Searching crystals that contain molybdenum for a target formation energy

The target is a formation energy of -0.5601 eV/atom, with a tolerance of 0.0200 eV/atom. We compute candidates from 13 crystals that contain molybdenum one after the other, using PBE+D3(BJ) in VASP 6.6.1. We take the volume per atom of each candidate from earlier calculations and collect it in the table below.

```
candidate     structure  volume per atom (Å³)
TiMo3S8           P-6m2                 17.46
MoSe2          P6_3/mmc                 19.74
TaMo3Se2S6         P3m1                 18.23
W3MoSe8            Cmcm                 19.84
V2Mo2SeS7            Pm                 17.15
Nb2Mo2Te3Se5       P3m1                 22.06
ReMo3Se3S5           Pm                 18.08
ReMoSe2S2          C2/m                 18.13
VWMo2S8            P3m1                 17.10
TaMoSe2S2            Cm                 18.93
PtMoS4            P-6m2                 17.95
VMoSe2S2           P3m1                 18.10
NbWMo2Se8          Pmm2                 20.04
```

For crystals that contain molybdenum, earlier results link a larger volume per atom with a higher formation energy in most cases. The next choice relies on this.

For VWMo2S8, the first candidate, we obtain a formation energy of -0.9884 eV/atom. Too low. Next comes NbWMo2Se8, with a larger volume per atom of 20.04 Å³. We obtain -0.6856 eV/atom. This is too low, so we take a crystal with a larger volume per atom next: Nb2Mo2Te3Se5, whose volume per atom is 22.06 Å³. It gives -0.5740 eV/atom. This crystal matches the target of -0.5601 eV/atom, and the search stops after three runs.